The task: find the strain along the line at right angles to a shortest lattice vector under uniaxial stress at which TaVGeS6 (single layer) has a minimum direct gap of 0.300 eV, within 0.002 eV. We calculate with SCAN in GPAW. The structures come from an earlier relaxation with LDA. Runs are available at 0, +1.5, +3 and +6 % and at no other setting, so the answer must be one of these.

Our first setting is 0 %. It gives 0.401 eV. Our first choice is the setting at one end of the range, and the result is too high. Only one side is left to search. We continue with +1.5 %, which gives 0.351 eV.

We fit a straight line to the last two runs and read off about +3.0 %. The run at +3 %, nearest to that, gives 0.301 eV. This is within the tolerance, so the search stops here.

Here are all the runs from this section, in the order we carried them out.

| strain (%) | minimum direct gap (eV) |
|---|---|
| 0 | 0.401 |
| 1.5 | 0.351 |
| 3 | 0.301 |